## Which of the single layers has the electron affinity we want?

Among 9 single layers, the aim is one with an electron affinity of 4.82 eV, give or take 0.04 eV. The electron affinity is calculated with AM05 in Quantum ESPRESSO for one candidate after another. These values rest on structures that had already been relaxed with a different method, PBEsol.

For every candidate, the band gap is known from previous calculations:

| candidate | band gap (eV) |
|---|---|
| PtSnSe4 | 0.82 |
| BiSb3Te6 | 0.76 |
| SnSe2 | 0.78 |
| BiSb3S6 | 0.70 |
| Zr3Cl4F2 | 1.12 |
| HfS2 | 1.19 |
| ZrSe2 | 0.36 |
| HfSnS4 | 0.28 |
| Sc2Sb2Te3S3 | 0.84 |

Earlier results for single layers show that those with a larger band gap mostly have a smaller electron affinity, which helps guide the choice.

A calculation for ZrSe2 opens the search and yields 5.14 eV.

Too high, then. Next is BiSb3Te6, whose band gap of 0.76 eV is larger, and it yields 4.19 eV.

Below the target, then. Next in line is BiSb3S6, chosen for its smaller band gap of 0.70 eV, and it gives 5.05 eV.

In the end, no crystal turned up. Between 0.70 eV and 0.76 eV is where the band gap of the sought crystal ought to fall, according to both the rule behind the search and the values obtained so far, but every candidate not yet tried lies outside that band. The best near miss was BiSb3S6, at 5.05 eV.